Our question: which of 10 crystals that contain silicon has a minimum direct gap of 8.818 eV, within 0.300 eV? We calculate the minimum direct gap for one candidate at a time, with G0W0@PBE in VASP 6.6.1. Before these calculations, each structure was relaxed with r2SCAN. The mean atomic mass needs no new calculation. Here are the known values for all candidates.

```
candidate    structure  mean atomic mass (u)
SiO2                Cc                    20
Si7Sn            I-42m                    39
SiGe              Pmma                    50
SiO2             Fd-3m                    20
SiC                 Cm                    20
SiC        zinc blende                    20
MgSiN2            P3m1                    20
Si2GeC           I-42d                    35
Cd2SiGeO6           R3                    42
Si2Ge             Imm2                    43
```

Here a rule from crystals that contain silicon helps. As the mean atomic mass goes up, the minimum direct gap mostly goes down in these crystals. We choose accordingly.

Candidate one is Cd2SiGeO6, with a result of 3.796 eV. Since the value is too low, a crystal with a lower mean atomic mass is chosen next. This is SiO2 (Cc), with 20 u, and it gives 8.822 eV. This crystal is the one we were looking for.